Searching among crystals of four elements for a wanted formation energy

Target: a formation energy of -1.08 eV/atom, with a tolerance of 0.09 eV/atom. Candidates: 11 crystals of four elements. Each is calculated in turn with PBEsol in VASP 6.6.1. The table below lists the mean nearest-neighbour distance for each candidate, taken from earlier calculations.

| candidate | mean nearest-neighbour distance (Å) |
|---|---|
| MnAl2CoPt4 (R-3m) | 2.60 |
| Cs2ScCuBr6 (P4/mmm) | 2.81 |
| In4SbAs2P (Pm) | 2.62 |
| HfTi2Mo3N6 (P3m1) | 2.15 |
| Zr2CuAuSi4 (P-4m2) | 2.61 |
| Al4CSN2 (I-42m) | 1.98 |
| Co2Ni2RuSi10 (R-3m) | 2.29 |
| Al6Sb3As2P (Cm) | 2.48 |
| HfTaW2Mo2 (Imm2) | 2.78 |
| Na2TiMoO6 (R3) | 1.94 |
| HfAl2SnO6 (R3) | 1.96 |

For crystals of four elements, earlier results show that the formation energy is mostly higher where the mean nearest-neighbour distance is larger. We let this guide the search.

For HfAl2SnO6, the first crystal calculated, the formation energy is -2.74 eV/atom.

Because the result is too low, MnAl2CoPt4 is calculated next. Its mean nearest-neighbour distance of 2.60 Å is larger, and it yields -0.55 eV/atom.

Following a straight line through the last two points, we look for a mean nearest-neighbour distance near 2.45 Å. That leads to Al6Sb3As2P (2.48 Å), with a result of -0.24 eV/atom.

With Al6Sb3As2P, the value moved the wrong way despite the guide, which shows that the mean nearest-neighbour distance does not decide everything. We carry on. Next, HfTi2Mo3N6 was chosen for its smaller mean nearest-neighbour distance of 2.15 Å, since the previous value was too high. It yields -1.13 eV/atom.

This is the crystal we were looking for, so the search ends here.